**ZnCuSe2 (R3m): solving for the biaxial strain in the (0001) plane that yields a given volume per atom**

This search looks for the biaxial strain in the (0001) plane that brings the volume per atom of ZnCuSe2 (R3m) to 21.204 Å³ within 0.050 Å³, using VASP with r2SCAN. The set of settings that can be run is fixed to -2, -1, 0, +1 and +2 %.

To begin, we calculate at 0 %. The result is 21.431 Å³.
We know that stretching a crystal usually gives it more volume. With the current value too high, the workflow steps to -2 % and obtains 20.940 Å³.
A linear estimate from the last two runs suggests -0.9 %. The nearest setting on offer is -1 %, and it gives 21.185 Å³.
Since the value is within the tolerance, the workflow stops at this point.